Among 13 crystals that contain oxygen we look for a crystal whose density is 4.42 g/cm³ to within 0.10 g/cm³. Each candidate is calculated separately with SevenNet-l3i5, using SevenNet. For all candidates the mean atomic mass is known in advance:

```
candidate   structure  mean atomic mass (u)
Sc2ZnO4        spinel                  31.3
Hf2NbPb3O9     P4/mmm                  81.0
Ta3NbO10           Pm                  56.8
Mg3BeO4          P3m1                  18.2
Si2SnCO8           C2                  26.2
BaSrTiNbO6      F-43m                  46.2
MgZn3Cd2O6         R3                  45.1
KGaSiO4          P6_3                  28.7
YScAl2O6       P2_1/c                  28.4
Ba2LaNbO6       Fm-3m                  60.2
Rb3NbO8         I-42m                  39.8
KYTi2O6          Amm2                  32.0
Zr2GeSnO8        P2/m                  41.8
```

For crystals that contain oxygen, earlier results indicate that a higher mean atomic mass mostly goes with a higher density. The search uses this relation. The first candidate is BaSrTiNbO6. Its density comes out as 5.74 g/cm³. The value is too high. Moving to a lower mean atomic mass, we calculate Sc2ZnO4, whose mean atomic mass is 31.3 u, and obtain 4.27 g/cm³. Linear estimate from the last two results: the target should lie at a mean atomic mass near 32.8 u. The closest remaining candidate is KYTi2O6, with 32.0 u. Its result is 4.37 g/cm³. This crystal is the one sought, and the search ends.